This section describes a search: at which biaxial strain in the (001) plane does the minimum direct gap of MgH2 (Pbcn) come to 3.629 eV, within 0.009 eV? The calculations were done with PBEsol, using FLEUR MaX-R8.1. All structures used here were first relaxed with PBE. For this question the available settings are -2, -1, 0, +1 and +2 %. Intermediate values cannot be run.

We start at 0 % and obtain 3.539 eV. Since the result is too low and the direction is not yet known, a second run follows at −1 %, giving 3.582 eV. Following a straight line through the last two runs leads to roughly −2.1 %. The closest available setting, −2 %, yields 3.626 eV. With this result inside the tolerance, the search is complete. It took three runs in total.